Pressure as a handle on the volume per atom of Mn2Ga5 (P4/mbm)

So, for Mn2Ga5 (P4/mbm), we're looking for the pressure where the volume per atom comes out at 13.5 Å³, within 0.1 Å³. Each run is a PET-OMat-S calculation in UPET 0.3.1. Our options for the calculation are 0, 3, 6 and 12 GPa. Any answer has to be one of these.

Our first run is at 0 GPa, and it returns 14.9 Å³. We are too high at this point. The physics helps here: pressure lowers the volume per atom. So we move to 3 GPa, and that gives 14.5 Å³.

Drawing a straight line through these two points, the target falls at roughly 10.5 GPa. We go to 12 GPa, the closest setting we can use, and get 13.5 Å³. Here the result is inside the tolerance, and the search is done after three runs.